# Screening crystals that contain bromine by density

Which of 13 crystals that contain bromine has a density of 5.65 g/cm³, within 0.10 g/cm³? We calculate the density for one candidate at a time with PBE in VASP 6.6.1.

The table gives the known mean atomic mass of each candidate.

| candidate | structure | mean atomic mass (u) |
|---|---|---|
| SrTlBr3 | cubic perovskite | 106 |
| HfBBr2 | P-3m1 | 87 |
| SiBr7 | R-3m | 73 |
| Bi3Br4 | P6/mmm | 135 |
| Be3Br2 | R-3c | 37 |
| BaBr | WC type | 109 |
| MnBr4 | Pm-3m | 75 |
| CrBr | rock salt | 66 |
| AgPtBr5 | P4/mmm | 100 |
| Ta5Br3 | P4/mmm | 143 |
| TiBr3 | Cu3Au type | 72 |
| TlHgBr3 | cubic perovskite | 129 |
| LiTaBr4 | P6/mmm | 85 |

Among crystals that contain bromine, those with a higher mean atomic mass mostly have a higher density, according to earlier results. The search follows this.

We start with Ta5Br3, which gives 9.89 g/cm³. The value is too high. Next comes TiBr3, whose mean atomic mass is lower, at 72 u. It gives 5.01 g/cm³. A linear estimate from the last two points gives a mean atomic mass of about 81 u. Of those left, LiTaBr4 comes nearest, with 85 u. It gives 5.70 g/cm³. This is the crystal we looked for.